### Finding the pressure at which W3MoO12 (Cm) reaches a wanted change in volume per atom

The task is to find the pressure that brings the change in volume per atom of W3MoO12 (Cm) to −1.740 % within 0.200 %. I use CHGNet 0.3.0 in the chgnet package for each run. I can only carry out calculations at 2.5, 5, 7.5 and 10 GPa and at no other setting.

At 10 GPa I obtain −5.388 %. I began with the setting at the end of the range. The value there is too low, so the remaining candidates all lie on one side, and I continue with 7.5 GPa, which gives −4.210 %. The straight line through the last two runs crosses the target at about 2.3 GPa. I therefore calculate at 2.5 GPa, the nearest setting, which yields −1.669 %. With this I have met the target of −1.740 % after three runs.